At what strain along [100] under uniaxial stress does the density of LaBrCl2 (Pm) reach 4.385 g/cm³, to within 0.006 g/cm³? This is answered with a series of PBEsol calculations in Quantum ESPRESSO. Only the settings -3, -1.5, 0, +1.5 and +3 % are available for runs in this workflow.

The first run, at +3 %, gives 4.356 g/cm³. At this point the result is too low. It is known that stretching a crystal usually lowers its density, so the search moves to +1.5 %, obtaining 4.389 g/cm³. With this value inside the tolerance, the workflow finishes.